## Screening crystals of space group P4_2/mnm for a given formation energy

Among 8 crystals of space group P4_2/mnm, the search looks for a formation energy of -0.422 eV/atom, allowing 0.090 eV/atom. Each candidate is calculated separately with LDA in GPAW. Known values of the mean nearest-neighbour distance, from previous calculations, for all candidates:

```
candidate  mean nearest-neighbour distance (Å)
Ga3Ru                                    2.418
VO2                                      1.880
GaN                                      1.929
AlAs                                     2.424
MoO2                                     1.932
BeO                                      1.610
AlP                                      2.338
GaSb                                     2.606
```

Earlier results for crystals of space group P4_2/mnm show that those with a larger mean nearest-neighbour distance mostly have a higher formation energy. This guides the choice of candidates.

The calculation for AlP comes first and yields -0.536 eV/atom.

Below target, so the next candidate is Ga3Ru, with a larger mean nearest-neighbour distance of 2.418 Å. It gives -0.393 eV/atom.

This matches -0.422 eV/atom within the tolerance. The search ends here.